The aim is to determine the biaxial strain in the (0001) plane at which the product of resistivity and mean free path of Lu (hcp) reaches 9.54 ×10⁻¹⁶ Ω m² to within 0.02 ×10⁻¹⁶ Ω m². The question is addressed through calculations with PBEsol in the unnamed code. Runs were possible at 0, +1, +2 and +3 % only, and the discussion below is confined to these settings.

A first run is made at 0 %, yielding 9.43 ×10⁻¹⁶ Ω m². An extreme setting was chosen for the first run, and the result falls short of the target. Consequently the search is confined to one side of the range. The next run, at +2 %, returns 9.65 ×10⁻¹⁶ Ω m².

Drawing a straight line through the two most recent results, the target would be met at approximately +1.0 %. The calculation is therefore made at +1 %, the nearest available setting, and gives 9.55 ×10⁻¹⁶ Ω m². The deviation from the target is within the tolerance. The search is accordingly complete after three runs.